Calculations with HSE06@PBE, run in GPAW, are used here to find the thickness of a film with (100) faces that brings the band gap of Li2CdSiO4 (C2/m) to 3.17 eV within 0.01 eV. The structures themselves come from an earlier relaxation with PBEsol. Here the choice is restricted: a run can be set up at 4.8, 9.6, 14.4 and 19.2 Å, but nowhere else.

The first run, at 19.2 Å, gives 3.14 eV. A shortfall at the very edge of the range tells us where not to look. The search therefore continues on the one remaining side with 14.4 Å, which returns 3.17 eV. With that, the target of 3.17 eV is met within the tolerance after two runs.